**Finding the biaxial strain in the (0001) plane that gives TaCrS4 (P-6m2) a chosen density of states near the Fermi level**

At what biaxial strain in the (0001) plane does the density of states near the Fermi level of TaCrS4 (P-6m2) reach 0.517 states/eV per atom, to within 0.010 states/eV per atom? We answer this with r2SCAN calculations in Quantum ESPRESSO. We take the structures as relaxed with rev-vdW-DF2, a separate method from the one behind the tabulated values. Calculations are available only at 0, +1.5, +3 and +4.5 %, so the answer has to be one of these settings.

The first run, at +4.5 %, gives 0.598 states/eV per atom. Too high at the outermost setting: the remaining candidates all lie on one side. Moving to +3 %, we obtain 0.510 states/eV per atom. Since this is within the tolerance of the target value, the search is complete after two runs. Interpolation between the calculated points puts the setting for exactly 0.517 states/eV per atom at about +3.12 %.